Tuning of the band gap of Ag5PS4I2 (Amm2) by biaxial strain in the (001) plane

For Ag5PS4I2 (Amm2), the biaxial strain in the (001) plane giving a band gap of 0.887 eV within 0.010 eV is located with PBE calculations in Quantum ESPRESSO 7.5. Prior to these calculations, the structures had been relaxed with PBEsol. Calculations can be carried out only at -1, 0, +1 and +2 %.

Starting at -1 %, the result is 1.125 eV. With the end of the range already tried and found too high, the remaining settings all lay on one side. Of these, +1 % was chosen next. It gave 0.963 eV. The linear estimate based on the last two runs is +1.9 %. Taking the nearest available setting, +2 %, yields 0.888 eV. The target of 0.887 eV is thus met within the tolerance, and the search is concluded after three runs.

All runs described above are listed below in the order in which they were made.

```json
[
  {"strain (%)": -1, "band gap (eV)": 1.125},
  {"strain (%)": 1, "band gap (eV)": 0.963},
  {"strain (%)": 2, "band gap (eV)": 0.888}
]
```